Among 15 point defects in crystals that contain oxygen, one with a change in volume per atom of 3.509 % is sought, within 0.200 %. The candidates are calculated one by one with PBEsol in the unnamed plane-wave code.

Each candidate has a known distance to the site's neighbours from previous calculations. The table shows these values.

```
candidate   crystal structure                                         defect  mean distance to neighbours (Å)
Os3Sn15O14                 Cm                      F-doped, cell of 32 atoms                           2.2730
BaTiO3                   Pmm2  25% Nb, −1% biaxial strain in the (100) plane                           1.9925
PbTiO3                   P4mm                     Re-doped, cell of 40 atoms                           2.4350
NiAg2O2                  R-3m                                        12.5% N                           1.8911
AuPO4                    C2/c                     Pt-doped, cell of 36 atoms                           1.9516
VCrO3                     R3c                     Cd-doped, cell of 40 atoms                           2.2138
HfNb3O6                   R-3                     As-doped, cell of 40 atoms                           2.4970
WO3                    P6/mmm                                       16.7% Pt                           1.9153
Y2O3                    P-3m1                     Se-doped, cell of 45 atoms                           2.7289
Bi2SeO2                I4/mmm                     Au-doped, cell of 25 atoms                           2.5460
ScV2AgO7                   C2                      W-doped, cell of 33 atoms                           1.8058
ZnCdSn2O6                  R3                     Ge-doped, cell of 40 atoms                           1.9357
BaRuO3               P6_3/mmc                      N-doped, cell of 30 atoms                           1.8932
MgZn3O4                 P-4m2                      P-doped, cell of 32 atoms                           2.2385
Ta3VO10                    Pm                                         2.5% N                           1.9829
```

Earlier results for point defects in crystals that contain oxygen show a trend. Those with a larger distance to the site's neighbours mostly have a larger change in volume per atom. This trend guides the choice of candidates.

The first candidate is BaTiO3 with 25% Nb. Its change in volume per atom comes out as 1.093 %.

The result is below the target. The next candidate should have a larger distance to the site's neighbours. That is Re-doped PbTiO3, at 2.4350 Å, which gives 1.568 %.

The last result is too low. A larger distance to the site's neighbours should help, so Se-doped Y2O3 (2.7289 Å) is calculated. It gives 3.534 %.

The result is within the tolerance of the target. This crystal is the answer, found after three runs.